## Which share of Ga replaced by Al gives Ga2O3 (C2/m) the wanted formation energy

At which share of Ga replaced by Al does Ga2O3 (C2/m) have a formation energy of -2.516 eV/atom, within 0.060 eV/atom? The calculations below, done with WC in SIESTA, answer this. Runs are possible only at 0, 25, 50, 75 and 100 %.

Starting at 100 % gives -3.167 eV/atom. With the first run at the limit of the range giving a value that was too low, every remaining setting lies on one side of it. Next in line was 50 %, which gave -2.554 eV/atom. That is within the tolerance of the target, so the search ends here.